GaN (zinc blende): setting the mean nearest-neighbour distance by pressure

The task: find the pressure at which the mean nearest-neighbour distance of GaN (zinc blende) comes to 1.9485 Å, within 0.0010 Å. The runs use PBE in CP2K 2026.2. For this search, the available settings are 0, 2, 4, 6 and 8 GPa. Values in between cannot be calculated.

The search begins at 0 GPa, with a result of 1.9759 Å. Here the result is too high. It is known that pressure usually brings the atoms closer together. Following this, we try 4 GPa. It yields 1.9613 Å. By a straight line through the last two points, the target lies at about 7.5 GPa. The run at 8 GPa, the nearest setting, gives 1.9480 Å. Close enough. The target of 1.9485 Å is reached, and the search ends after three runs.